Screening crystals that contain cadmium for a target bulk modulus

This search looks among 11 crystals that contain cadmium for a bulk modulus of 118 GPa within 3 GPa. Candidates are taken one by one, and each is calculated with r2SCAN in the unnamed code. For each candidate, the mean nearest-neighbour distance is available from earlier calculations:

```
candidate          mean nearest-neighbour distance (Å)
MgCdS2 (P-4m2)                                    2.48
ZnCd5O6 (P31m)                                    2.10
CdBiO3 (R3)                                       2.17
Mg3CdS4 (P-43m)                                   2.46
CdSbO3 (R3)                                       2.08
CdS (zinc blende)                                 2.55
CdO (wurtzite)                                    2.19
ZnCdO2 (Cm)                                       2.02
Zn2CdO3 (Cmc2_1)                                  2.01
MgCd3S4 (P-43m)                                   2.49
Cd2BiSbO6 (R3)                                    2.09
```

For crystals that contain cadmium, earlier results suggest that the bulk modulus is mostly lower where the mean nearest-neighbour distance is larger. We use this as a guide.

We start with Cd2BiSbO6, which gives 125 GPa.

The value is too high. CdBiO3, whose mean nearest-neighbour distance is larger at 2.17 Å, comes next and gives 117 GPa.

That is within the tolerance, so the search ends with this crystal.